Share of Ge replaced by Si required for a target shear modulus of GeO2 (rutile)

At which share of Ge replaced by Si does the shear modulus of GeO2 (rutile) reach 147 GPa, within 4 GPa? Calculations with PBEsol in Quantum ESPRESSO answer this. Settings other than 0, 25, 50, 75 and 100 % are not available.

Starting at 75 % gives 184 GPa.

Too high, with no direction known from one run. A second run at 25 % gives 145 GPa. The result is within the tolerance, so the search stops here, after two runs.